### A search among crystals that contain aluminium for a chosen minimum direct gap

Here the question is which of 8 crystals that contain aluminium reaches a minimum direct gap of 1.43 eV, give or take 0.04 eV. The minimum direct gap is computed for one candidate at a time, with PBEsol in VASP 6.6.1. We already have the mean atomic mass for each crystal, as follows.

| candidate | structure | mean atomic mass (u) |
|---|---|---|
| YScAl4N6 | Pm | 27.15 |
| AlGa5N6 | R3 | 38.30 |
| Al3GaAs3P | Pm | 50.80 |
| Al4Ga4AsP7 | P3m1 | 42.41 |
| AlGa2Au3O6 | C2/m | 71.11 |
| Al2Ga2SbAs3 | P-4m2 | 67.49 |
| Al5Ga2As7 | C2 | 57.06 |
| AlInSe3 | R3c | 75.74 |

Earlier results for crystals that contain aluminium show that those with a higher mean atomic mass mostly have a smaller minimum direct gap, and we use this to guide the choice.

1. The search begins with AlGa5N6, for which the minimum direct gap is 2.26 eV.
2. The value is too high. Al5Ga2As7, whose mean atomic mass is higher at 57.06 u, comes next and gives 1.43 eV.

The target is met by Al5Ga2As7, at 1.43 eV.